This search looks for the biaxial strain in the (0001) plane giving Bi2Te3 (R-3m) a minimum direct gap of 0.199 eV, with a tolerance of 0.007 eV. Each run is an LDA calculation in CP2K. The set-up allows -2.25, -1.5, -0.75 and 0 % only, so any answer has to come from one of these.

At 0 % the calculation returns 0.154 eV. As the opening run used the end-most setting and the result was too low, the search can only go one way from here. -1.5 % gave 0.249 eV. Drawing a straight line through the last two points puts the target near -0.71 %. We run the nearest available setting, -0.75 %, and get 0.199 eV. That is within the tolerance of the target, so the search stops here after three runs.